**Search among films with (111) faces for a chosen surface energy**

Which of 15 films with (111) faces has a surface energy of 1.477 J/m², within 0.070 J/m²? The surface energy is calculated for one candidate at a time with PBE in Quantum ESPRESSO.

Below is the mean nearest-neighbour distance for every candidate. These values were calculated earlier.

| candidate | crystal structure | film | mean nearest-neighbour distance (Å) |
|---|---|---|---|
| Ru(111) | fcc | 17.6 Å | 2.650 |
| LiCd(111) | Fd-3m | 7.8 Å | 2.778 |
| CoSi2(111) | fluorite | 6.2 Å | 2.296 |
| Al3Cu(111) | Cu3Au type | 4.5 Å | 2.752 |
| Ti3Sn(111) | Cu3Au type | 4.8 Å | 2.759 |
| PdPt3(111) | Cu3Au type | 4.6 Å | 2.761 |
| NiSi2(111) | fluorite | 6.3 Å | 2.329 |
| NiPt3(111) | Cu3Au type | 6.7 Å | 2.698 |
| Ni3Pd(111) | Cu3Au type | 4.2 Å | 2.476 |
| Co3W(111) | Cu3Au type | 8.3 Å | 2.436 |
| Ni(111) | fcc | 8.1 Å | 2.466 |
| Cu(111) | fcc | 12.6 Å | 2.558 |
| Cu3Pd(111) | Cu3Au type | 4.3 Å | 2.580 |
| Mg2Pb(111) | antifluorite | 12.0 Å | 2.935 |
| La3Ga(111) | Cu3Au type | 11.4 Å | 3.260 |

Among films with (111) faces, those with a larger mean nearest-neighbour distance mostly have a lower surface energy. The search uses this as a guide. The first candidate is LiCd(111). Its surface energy comes out at 0.641 J/m². This is too low. A crystal with a smaller mean nearest-neighbour distance is next: Co3W(111), with 2.436 Å. It gives 2.646 J/m². A straight line through the last two results puts the target at a mean nearest-neighbour distance of about 2.635 Å. Of the candidates left, Ru(111) comes nearest, with 2.650 Å. It gives 2.336 J/m². The result is above the target. The next candidate should have a larger mean nearest-neighbour distance. PdPt3(111), at 2.761 Å, gives 1.520 J/m². That is close enough to 1.477 J/m². This crystal is the one looked for.